To find which of 11 films with (110) faces has an electron affinity of 3.980 eV within 0.070 eV, candidates are calculated one at a time with r2SCAN in GPAW. The crystal structures had been relaxed with PBE before these calculations.

For each candidate, the band gap is already known from earlier calculations:

| candidate | crystal structure | film | band gap (eV) |
|---|---|---|---|
| CdTe(110) | zinc blende | 11.7 Å | 1.667 |
| Si(110) | Ia-3 | 7.1 Å, H-capped | 1.326 |
| GaAs(110) | zinc blende | 12.2 Å | 1.265 |
| AlAs(110) | zinc blende | 8.1 Å | 1.511 |
| InP(110) | – | 8 Å, P at the surface | 1.520 |
| KBH4(110) | F-43m | 9.4 Å | 6.080 |
| LiCdAs(110) | half-Heusler | 8.9 Å | 0.857 |
| GaP(110) | zinc blende | 15.6 Å | 1.448 |
| BP(110) | – | 10 Å, P at the surface | 0.758 |
| LiAgSi4N6(110) | – | 9 Å, Ag at the surface | 2.269 |
| ZrGeTe4(110) | Cmc2_1 | 11.5 Å | 0.550 |

Earlier results for films with (110) faces show that those with a larger band gap mostly have a smaller electron affinity. This guides the choice of the next candidate. For the first candidate, CdTe(110), the result is 3.873 eV. Since the value is too low, the search turns to a smaller band gap, choosing InP(110) (1.520 eV). It gives 3.943 eV. This crystal is the one that was looked for, so the search ends after two runs.